Target: an effective hole mass of 0.313 mₑ within 0.020 mₑ, among 10 crystals of space group Cm. Each candidate was calculated individually with PBE+D3(BJ) using VASP 6.6.1.

Values of the minimum direct gap from earlier calculations are collected below for all candidates.

```
candidate	minimum direct gap (eV)
BiSb3S6	0.315
NbReWS6	1.017
WMo2Se2S4	1.373
Al4As3P	1.712
Sc4Bi2Te8Se	0.549
Ga2In2TeSe3	0.317
GaIn3Se4	0.310
AsPI4N2	1.353
Hf4Se5S3	0.387
Ga2InBN4	1.061
```

For crystals of space group Cm, earlier results indicate that the effective hole mass tends to be larger when the minimum direct gap is larger. This was used to select the next candidate.

For Ga2InBN4, the first candidate, the calculated effective hole mass is 0.417 mₑ.

Since the value exceeds the target, NbReWS6 was taken next because of its smaller minimum direct gap of 1.017 eV. The result is 0.724 mₑ.

Against the rule of thumb, NbReWS6 lies further from the target. Other factors than the minimum direct gap evidently matter. The search continues. To lower the result, a candidate with a smaller minimum direct gap was selected: Hf4Se5S3, with 0.387 eV. It gives 0.314 mₑ.

This crystal is the one sought, and the search ends after three runs.